Matching a wanted shear modulus within crystals of four elements

There are 12 crystals of four elements to choose from. We want a shear modulus of 190.2 GPa, with a tolerance of 7.0 GPa. The unnamed code computes one candidate at a time with r2SCAN. Earlier calculations give the volume per atom of each candidate. The table lists these values.

```
candidate,volume per atom (Å³)
Hf2TiCN2 (P-3m1),11.2
Hf3TaSiGe (Aem2),18.1
Lu6AlGaO12 (R-3),12.5
WMoPb2O8 (I-4),15.0
CaCoNiSn2 (I-4m2),20.4
ScGaSi2O7 (C2),10.8
Sn3PbSe3S (P4/mmm),27.1
NaH3SO5 (Cc),10.6
LaYTa2O8 (C2),13.0
CsRbPb2Cl6 (Pmn2_1),32.6
Al4NiPt2Ru (Pmmm),13.4
Ta3Mo3CN5 (P2),10.5
```

Earlier results for crystals of four elements show a pattern. Those with a larger volume per atom mostly have a lower shear modulus. This guides the choice. First candidate: LaYTa2O8, with a shear modulus of 67.6 GPa. The value falls short of the target. We pick a smaller volume per atom. Ta3Mo3CN5 has 10.5 Å³ and yields 230.9 GPa. A straight line through the last two results puts the target at a volume per atom of about 11.1 Å³. Among those left, Hf2TiCN2 comes nearest, at 11.2 Å³. It gives 188.8 GPa. This matches the target of 190.2 GPa. The crystal sought is found after three runs.